# Searching crystals of space group R-3m for a crystal with a chosen band gap

Calculations with LDA in Quantum ESPRESSO 7.5, one candidate at a time, are used to find which of 9 crystals of space group R-3m has a band gap of 0.47 eV, allowing 0.10 eV. What is known beforehand is the mean atomic mass of each crystal, listed in the table below.

| candidate | mean atomic mass (u) |
|---|---|
| ZrTaSi2 | 82.09 |
| B6P | 13.69 |
| Cd5Te3Se2 | 110.28 |
| CuO2 | 31.85 |
| Mo2P2O | 53.97 |
| Y2ScGaN4 | 43.56 |
| Ca2PCl | 36.65 |
| CuRhO2 | 49.61 |
| K2CdSe2O6 | 40.41 |

Among crystals of space group R-3m, the mean atomic mass and the band gap tend to move in opposite directions in earlier results, so a higher mean atomic mass points to a smaller band gap. This helps decide where to look. The first candidate is Mo2P2O, and its band gap comes out at 0.00 eV. Since the value is below the target, the search moves to a crystal with a lower mean atomic mass, namely Y2ScGaN4 (43.56 u), which gives 0.45 eV. The result sits close enough to the target to settle the matter, and the search ends with this crystal after two runs.